# Strain along [001] under uniaxial stress needed for the target mean nearest-neighbour distance of Ir2B3 (C2/m)

At which strain along [001] under uniaxial stress does the mean nearest-neighbour distance of Ir2B3 (C2/m) come to 2.009 Å, within 0.001 Å? We answer this with PBE calculations in VASP 6.6.1. The available settings are limited to -1.5, -0.75, 0, +0.75 and +1.5 %.

The first run, at 0 %, gives 2.016 Å. The value is too high. With one run the direction is unknown, so we try +0.75 %, which gives 2.013 Å. A linear estimate from the last two runs puts the target near +1.75 %. We run at +1.5 %, the closest available setting, and get 2.010 Å. This is close enough to the target, and the search ends after three runs.